## A search over the strain along [001] under uniaxial stress for a given transverse strain of TiSiO4 (P2)

We wanted to find the strain along [001] under uniaxial stress at which the transverse strain of TiSiO4 (P2) came to -0.363 %, within 0.030 %, and answered this with PBEsol calculations in the unnamed code. Runs could be carried out only at -3, -1.5, +1.5 and +3 %, so the search was restricted to these settings.

The search started with a run at -1.5 %, which gave 0.085 %.

The result so far was too high. Since a crystal that is stretched in one direction usually shrinks across it, the next run used +3 %, which gave -0.351 %. This fell within the tolerance, so the search was complete after two runs.